This entry determines, by r2SCAN calculations in VASP 6.6.1, the share of Ga replaced by Al at which Ga2O3 (R-3c) attains a band gap of 4.12 eV within 0.20 eV. I can only run calculations at the following settings: 0, 25, 50, 75 and 100 %.

The run at 50 % comes first and gives 4.74 eV. This lies too high, but from one point I cannot tell which way the setting should move. A second run at 75 % gives 5.74 eV. The linear estimate through the last two points is 34 %. Taking the nearest available setting, 25 %, I obtain 4.13 eV. This meets the target of 4.12 eV within the tolerance, so no further run is needed.